The aim is to find the pressure at which the change in volume per atom of TaAlO4 (P-4m2) reaches −2.1 %, within 0.1 %. Calculations with PBEsol in GPAW 26.7.0 are used to answer this. Runs can be performed at 1.5, 3, 4.5 and 6 GPa, and at no settings in between.

Starting from 6 GPa, the first result is −2.8 %. The opening run sat at one end of the available settings, and the value it produced was too low. The remaining candidates all lie on one side, so 4.5 GPa comes next. Its result is −2.1 %. The value is close enough to the target, and the search ends after two runs.